## Finding the biaxial strain in the (10-10) plane that gives Si3Ge7 (R3m) the wanted mean nearest-neighbour distance

The goal is a mean nearest-neighbour distance of 2.4639 Å, within 0.0010 Å, for Si3Ge7 (R3m). The setting to adjust is the biaxial strain in the (10-10) plane, and each run uses GFN1-xTB in tblite 0.8.0. Keep in mind that calculations are possible at -1.6, -0.8, 0, +0.8 and +1.6 % only.

A first calculation at 0 % yields 2.4748 Å.

So far the result is too high, and it is known that stretching a crystal usually moves its atoms apart. The search therefore continues with -1.6 % and obtains 2.4524 Å.

Taking a straight line through the last two points, the target falls at about -0.78 %. Running at the nearest setting, -0.8 %, gives 2.4639 Å.

That is close enough to 2.4639 Å to lie within the tolerance, so the search stops after three runs.